For Cd3HgSe4 (Pm), the share of Se replaced by S is varied until the lattice parameter b reaches 4.327 Å, within 0.008 Å. Each value comes from PET-MAD-S 1.6+D3(BJ) in UPET. Runs are restricted to 0, 25, 50, 75 and 100 %, and no other settings can be requested.

At 75 %, the calculation gives 4.202 Å.

This falls short of the target. A run at 25 % is needed to see which way to go, and it yields 4.283 Å.

Not far enough yet. Going further, to 0 %, gives 4.327 Å.

The result lies within the tolerance, and the search ends after three runs.